Picking one of the crystals that contain yttrium by its formation energy

Among 10 crystals that contain yttrium, which one reaches a formation energy of -2.009 eV/atom, within 0.060 eV/atom? We calculate the formation energy with PBEsol in VASP, candidate by candidate.

The mean nearest-neighbour distance of every candidate is known from earlier calculations. Here they are.

```
candidate          mean nearest-neighbour distance (Å)
Y2GaInN4 (R3m)                                   2.306
YNiO3 (R-3c)                                     1.972
YAgSeO (I4_1md)                                  2.328
Y5Ga3 (P6_3/mcm)                                 2.994
Y2ScInN4 (P2/m)                                  2.329
YSc3AlInP6 (Pmm2)                                2.631
LuYAl2O6 (R3)                                    1.996
Y2Sc5N7 (Immm)                                   2.254
YSc2Ga2N5 (I4mm)                                 2.107
YTaS2O2 (R-3m)                                   2.271
```

Among crystals that contain yttrium, a larger mean nearest-neighbour distance mostly goes with a higher formation energy. Earlier results show this. It guides which candidate to try next. First candidate: YSc3AlInP6, with a formation energy of -0.976 eV/atom. The result is too high. YTaS2O2 has a smaller mean nearest-neighbour distance, namely 2.271 Å. It comes out at -2.047 eV/atom. This is the crystal we wanted. No further candidates are needed.